Which of 10 crystals that contain aluminium has a band gap of 0.57 eV, within a tolerance of 0.05 eV? To answer this, the band gap is computed for each candidate in turn with PBEsol+D3(BJ) in PySCF. The atomic positions and cell shapes were taken from earlier relaxations carried out with LDA.

The table below gives the mean atomic mass, known in advance, for every candidate.

```
candidate   structure  mean atomic mass (u)
AlInP2            R3m                    51
Al3In3Sb5P         Cm                    89
InAlSb2           R3m                    96
AlInSbP            Cm                    74
Al3AsP2          Imm2                    36
AlSb         wurtzite                    74
Al3In3SbP5         Cm                    59
AlN          wurtzite                    20
Al3InN4         Pm-3m                    31
AlP          wurtzite                    29
```

The choice of candidates rests on earlier findings for crystals that contain aluminium, according to which their mean atomic masses and band gaps mostly vary in opposite directions. The initial candidate, Al3InN4, gives a value of 1.95 eV. As the result is too high, Al3In3SbP5 is chosen next, its mean atomic mass of 59 u being higher. It produces 1.27 eV. A linear estimate based on the last two calculations gives a mean atomic mass of approximately 88 u. The search continues with Al3In3Sb5P, whose mean atomic mass of 89 u is the nearest available, and obtains 0.56 eV. This crystal is therefore the one sought, and the search concludes.